Using optB86b-vdW in VASP 6.6.1, I searched for the biaxial strain in the (100) plane at which the minimum direct gap of HfPbO3 (Amm2) equals 2.961 eV, within a tolerance of 0.006 eV. The structures were not relaxed in these calculations but had been relaxed with r2SCAN before. Please keep in mind that the runs are restricted to -1.2, 0, +1.2 and +2.4 %.

The first run, at 0 %, gave 2.875 eV. This value is too low. As one run does not show which way to go, I tried +2.4 % next, which gave 2.973 eV. The target therefore lies between the results at 0 % and +2.4 %, so the next run was at +1.2 %, between the two. It gave 2.941 eV. Neither +1.2 % nor +2.4 % gives a result within the tolerance, although these two settings are neighbours and their results lie on either side of 2.961 eV. Of the two, +2.4 % comes closest with 2.973 eV. Interpolating linearly between them would put 2.961 eV at about +1.9 %.